Finding the biaxial strain in the (0001) plane that gives Cd2PI (P3m1) its target minimum direct gap

The question for Cd2PI (P3m1) is at which biaxial strain in the (0001) plane its minimum direct gap reaches 0.63 eV, within 0.01 eV. We answer it with HSE06 calculations in PySCF. The crystal structures had been relaxed beforehand with rev-vdW-DF2. For this study, runs are limited to -2.4, -1.6, -0.8 and 0 %, with nothing in between.

Our first run is at -1.6 %. It comes out at 0.67 eV. Since the result is too high and a single run gives no direction, we add a run at 0 %, which gives 0.72 eV. The straight line through the two most recent runs hits the target around -2.88 %. At -2.4 %, the nearest available setting, we get 0.63 eV. That result is within the tolerance, which wraps up the search after three runs.

For reference, here are all the runs described above, in the order they were made:

```
strain (%),minimum direct gap (eV)
-1.6,0.67
0,0.72
-2.4,0.63
```